**Searching crystals that contain barium for a target density of states near the Fermi level**

Target: a density of states near the Fermi level of 0.620 states/eV per atom, tolerance 0.020 states/eV per atom, among 9 crystals that contain barium. The calculations use PBE in FLEUR and treat one candidate at a time. A prior relaxation with r2SCAN supplies the structures used here.

Already known for each candidate is the mean atomic mass, listed here:

```
candidate	mean atomic mass (u)
BaLi2 (P6/mmm)	50.4
BaHgPb (C2/m)	181.7
BaPd2Bi2 (P4/mmm)	153.6
BaAu2S2 (I4/mmm)	119.1
BaPd2As2 (P4/mmm)	100.0
BaTiTe3 (P6_3/mmc)	113.6
Ba2N (R-3m)	96.2
BaCuRuAs2 (I-4m2)	90.4
BaPt5 (P6/mmm)	185.5
```

Earlier results on crystals that contain barium guide the selection. Where the mean atomic mass is higher, the density of states near the Fermi level is mostly lower.

The search begins with BaCuRuAs2, whose density of states near the Fermi level is 0.715 states/eV per atom. Since the value is too high, we choose BaTiTe3, whose mean atomic mass is higher at 113.6 u. Its result is 0.441 states/eV per atom. From a straight line through the last two points, the target falls at a mean atomic mass of about 98.4 u. We take BaPd2As2 (100.0 u), the nearest one left, and get 0.382 states/eV per atom. Contrary to the guide, the result for BaPd2As2 drifts from the target. The mean atomic mass is only part of the picture. Since the value is too low, we choose Ba2N, whose mean atomic mass is lower at 96.2 u. Its result is 0.619 states/eV per atom. This crystal is the one the search looks for, and the search ends after four runs.